**Adjustment of biaxial strain in the (001) plane to reach a chosen density for Si2Ge3Sn (I-4m2)**

The question addressed here is at which biaxial strain in the (001) plane the density of Si2Ge3Sn (I-4m2) equals 4.51 g/cm³ to within 0.01 g/cm³. Calculations with PET-OMAD-S in UPET are used to answer it. The available runs are restricted to the settings -3, -1.5, 0, +1.5 and +3 %.

Starting at 0 %, the calculation returns 4.64 g/cm³. The last value was too high. Because stretching a crystal usually lowers its density, the search continued at +3 %, where the value is 4.51 g/cm³. The value is within the tolerance of the target, so the search stops here, after two runs in total.